This section finds the biaxial strain in the (001) plane at which Ta2Nb2Mo2C3 (C2/m) has a density of 10.44 g/cm³, within 0.04 g/cm³. The runs use MACE-MPA-0 in MACE. The calculations cover only the settings -3, -1.5, 0, +1.5 and +3 %.

The search starts at 0 %. This gives 10.65 g/cm³. The result so far is too high. Since stretching a crystal usually lowers its density, the next setting is +3 %. It gives 10.26 g/cm³. A linear estimate from the last two runs puts the target near +1.6 %. The closest available setting is +1.5 %, which gives 10.46 g/cm³. This is within the tolerance. The search ends here.